At what share of Ga replaced by Al does the density of Ga3Sb3As4P2 (Cm) reach 5.54 g/cm³, within 0.04 g/cm³? To be settled by PBEsol calculations in VASP 6.6.1. We are restricted to 0, 33.3, 66.7 and 100 %. Any other setting cannot be run.

Run 1, at 66.7 %, gives 4.99 g/cm³. The value is too low, but a single run gives no direction. Tried 0 % next and got 5.53 g/cm³. This is close enough to 5.54 g/cm³, so the search ends here, after two runs.